Finding the thickness of a film with (111) faces at which Sc6In2O (Fm-3m) has a desired mean nearest-neighbour distance

The aim was to find the thickness of a film with (111) faces at which Sc6In2O (Fm-3m) attained a mean nearest-neighbour distance of 2.418 Å within 0.001 Å. Calculations were performed with SevenNet-l3i5 in SevenNet. Only the settings 5.1, 10.3, 15.4 and 20.5 Å were available for the calculations.

The first run, at 15.4 Å, gave 2.427 Å.

With the value above the target and only one run available, the direction was unknown. A second run at 20.5 Å gave 2.428 Å.

Since the last change led away from the target, we reversed the direction to 5.1 Å and obtained 2.417 Å.

This value fell within the tolerance, so the search was concluded after three runs.